Search among crystals of space group P3m1 for a target Young's modulus

Which of 13 crystals of space group P3m1 has a Young's modulus of 44.7 GPa, within 7.0 GPa? The Young's modulus is calculated with SevenNet-l3i5 in SevenNet 0.13.0, one candidate at a time. Earlier calculations already give the mean nearest-neighbour distance of every candidate. Listed below.

| candidate | mean nearest-neighbour distance (Å) |
|---|---|
| LiGaS2 | 2.298 |
| Ga3SbAsP | 2.458 |
| Al2WMoN4 | 1.924 |
| Al2BSb2As | 2.466 |
| TaNbSi3C5 | 1.951 |
| GaB2As3 | 2.133 |
| MgBe3O4 | 1.659 |
| CoNiSbAs | 2.462 |
| MnCd2SeS2 | 2.545 |
| TiMo2SiC4 | 1.951 |
| YScAlN3 | 2.211 |
| ZnCuTe2 | 2.591 |
| CuAuSnBi | 2.736 |

Past results for crystals of space group P3m1: where the mean nearest-neighbour distance is larger, the Young's modulus is mostly lower. Choosing candidates on that basis.

First candidate: TiMo2SiC4, Young's modulus 81.0 GPa.

Too high, so next a crystal with a larger mean nearest-neighbour distance: GaB2As3 (mean nearest-neighbour distance 2.133 Å), which gives 104.8 GPa.

GaB2As3 breaks the rule of thumb, moving away from the target. So the mean nearest-neighbour distance does not settle the matter by itself. Carrying on. Since the last result is too high, tried Ga3SbAsP (a larger mean nearest-neighbour distance, 2.458 Å) and got 73.8 GPa.

The value is too high, so the next pick has a larger mean nearest-neighbour distance. ZnCuTe2, with 2.591 Å, gives 26.1 GPa.

The last two results, joined by a straight line, meet the target at a mean nearest-neighbour distance of about 2.539 Å. Of the remaining crystals, MnCd2SeS2 (2.545 Å) is closest. It gives 35.6 GPa.

That is below the target. Moved to a smaller mean nearest-neighbour distance with Al2BSb2As, at 2.466 Å. Result: 43.9 GPa.

Match found: this is the crystal that was looked for. Search closed.